Goal of this workflow: a volume per atom of 11.007 Å³ (within 0.008 Å³) for Li2TaNbO6 (R3), reached by adjusting the strain along [0001] under uniaxial stress. Each run is a PBE calculation in VASP. Only the following settings are available for runs: 0, +1, +2 and +3 %.

The first run, at 0 %, gives 10.849 Å³. Running +1 % next gives 10.901 Å³. This setting was chosen because the value was too low and stretching a crystal usually gives it more volume. A linear estimate from the last two runs suggests +3.0 %. The nearest setting on offer is +3 %, and it gives 11.010 Å³. This is within the tolerance of the target, so the search stops here.